Consider 12 crystals of space group P-6m2. Using PET-MAD-S 1.6 in UPET, we calculate the elastic constant C33 candidate by candidate until one reaches 530 GPa within 20 GPa. The volume per atom of every candidate is already known from earlier calculations, and the values are collected in the following table.

| candidate | volume per atom (Å³) |
|---|---|
| ZnCdSi | 18.799 |
| Rh9Mo | 13.972 |
| RhRu3 | 13.556 |
| Cs3HBr2 | 43.507 |
| ZrTi7S8 | 15.337 |
| BaPtPb | 31.022 |
| Ta2WCN2 | 10.824 |
| WMo2N3 | 10.115 |
| TiTaN2 | 10.034 |
| Ti2P4Te | 24.476 |
| HfNb2WN4 | 10.716 |
| Ta2SeS | 16.231 |

Earlier results for crystals of space group P-6m2 show that volume per atom and elastic constant C33 mostly move in opposite directions, so that a larger volume per atom tends to go with a smaller value of elastic constant C33. We use this to guide the choice among the candidates.

We start with Rh9Mo, for which the calculation gives 449 GPa.

We are below the target and therefore move to a smaller volume per atom. For HfNb2WN4, at 10.716 Å³, we find 532 GPa.

This is the crystal we were looking for, and it took two runs to find it.